**How the pressure controls the lattice parameter a of TiTaRu2 (Heusler)**

Our question concerns TiTaRu2 (Heusler): what pressure brings its lattice parameter a to 6.2350 Å, give or take 0.0050 Å? To find out, we run PBE calculations in GPAW 26.7.0. The calculations in this exercise can only be run at the following settings: 0, 3, 6 and 12 GPa.

A first run at 0 GPa gives a value of 6.2584 Å. Since the value is too high and pressure usually shortens the lattice parameters, there is no need to test settings on the other side. The next run, at 3 GPa, produces 6.2323 Å. This meets the target of 6.2350 Å within the tolerance, and the search is complete. An interpolation between the runs places the exact value of 6.2350 Å at about 2.69 GPa.